The question is at which thickness of a film with (001) faces the mean nearest-neighbour distance of Pd (fcc) reaches 2.7239 Å, within 0.0010 Å. Calculations with PBEsol in SIESTA 5.4.2 answer it. Calculations are available only at 3.9, 7.8, 11.6 and 15.5 Å, so the answer must be chosen from these settings.

Starting at 3.9 Å gives 2.6948 Å.

A value below the target at the extreme first setting leaves only the settings on one side. Of these, 11.6 Å comes next and yields 2.7234 Å. This meets the target of 2.7239 Å within the tolerance, and no further runs are needed.